The goal is a maximum zone-centre phonon frequency without LO shift of 415.9 cm⁻¹, to within 10.0 cm⁻¹, among 15 crystals of space group Pmm2 that contain oxygen. Candidates are calculated one after another with PBEsol in VASP 6.6.1.

The mean nearest-neighbour distance of each candidate is known from earlier calculations:

| candidate | mean nearest-neighbour distance (Å) |
|---|---|
| ZrHfSe2O2 | 2.219 |
| YCuSO | 2.160 |
| CsLiTa2O6 | 1.979 |
| SrHfTiSnO6 | 2.035 |
| SrHfTiPbO6 | 2.061 |
| NaLiCo2O4 | 1.933 |
| Na2HgGeO4 | 2.095 |
| CaSn2PbO6 | 2.114 |
| SrCaZrTiO6 | 2.032 |
| ZrHfSO3 | 2.093 |
| RbYSeO | 2.464 |
| KScTi2O6 | 1.947 |
| K2NbSbO6 | 2.127 |
| BaZr2PbO6 | 2.183 |
| BaHf2SnO6 | 2.151 |

Earlier results for crystals of space group Pmm2 that contain oxygen show that those with a larger mean nearest-neighbour distance mostly have a lower maximum zone-centre phonon frequency without LO shift. This guides the choice of candidates. The first candidate is SrHfTiSnO6, with a maximum zone-centre phonon frequency without LO shift of 793.5 cm⁻¹. Above the target. Next is RbYSeO, whose mean nearest-neighbour distance is larger at 2.464 Å, with a result of 414.6 cm⁻¹. That is the crystal sought. Search complete after two runs.